Matching a required band gap within a set of crystals that contain lithium

Among 14 crystals that contain lithium, one is sought whose band gap equals 1.915 eV within 0.200 eV. The candidates are calculated one after the other with MS2 in GPAW 26.7.0. The structures entering these calculations were taken from an earlier relaxation with PBEsol.

The candidates are listed below together with their known mean atomic mass.

| candidate | mean atomic mass (u) |
|---|---|
| Li3Al2GaO6 (C2/m) | 20 |
| Li4Mg4As3P (P-43m) | 32 |
| Li2TiWO6 (R3) | 34 |
| Li2AgGe (F-43m) | 49 |
| Li2InSb (P4/mmm) | 63 |
| NaLiNb2O6 (R3) | 31 |
| Li2MnSiO4 (I-42m) | 20 |
| LiAu3 (Cu3Au type) | 149 |
| Li4Mg4AsP3 (P-43m) | 24 |
| NaLiGa2Te4 (I-4) | 85 |
| LiScS2 (R-3m) | 29 |
| Li3AlGa2O6 (C2/m) | 24 |
| LiMgAs (half-Heusler) | 35 |
| Li3TaTe2Se2 (Cmm2) | 77 |

Among crystals that contain lithium, the band gap has in earlier results mostly fallen as the mean atomic mass rises, and the search is guided accordingly.

Starting with Li3TaTe2Se2, the calculated band gap is 2.165 eV. To lower the result, the search moves to a higher mean atomic mass: NaLiGa2Te4, with 85 u, gives 1.971 eV. This lies within the tolerance, and the crystal is accordingly the one sought.